At which share of Ba replaced by Sr does the band gap of Ba3Zr2SnO9 (Cmmm) reach 3.999 eV, within 0.010 eV? This was determined by TPSS calculations in VASP. The geometries were taken from an earlier relaxation performed with r2SCAN. The available settings are limited to 0, 33.3, 66.7 and 100 %.

Starting at 0 %, the calculation returns 3.802 eV. With the first run at the outermost setting and its value too low, only settings on the opposite side are left to consider. The next run, at 33.3 %, gives 3.819 eV. Since the last change was in the correct direction but insufficient, 66.7 % is tried next and yields 3.918 eV. From a linear estimate based on the last two runs, about 94 % is expected to give the target. The calculation is therefore run at 100 % and returns 4.002 eV. The tolerance is satisfied with this run, which concludes the search after four runs.